The question was at which pressure the lattice parameter c of TaNb3N4 (R-3m) reaches 30.19 Å, within 0.01 Å. I answered it with PBEsol calculations in the unnamed code. Keep in mind that the calculations can only be done at 0, 2.5, 5 and 7.5 GPa.

I started at 0 GPa, which gave 30.27 Å. With the current value too high, and given that pressure usually shortens the lattice parameters, the sensible next step was 2.5 GPa. It produced 30.19 Å. With that, the target of 30.19 Å is met within the tolerance, and the search is done.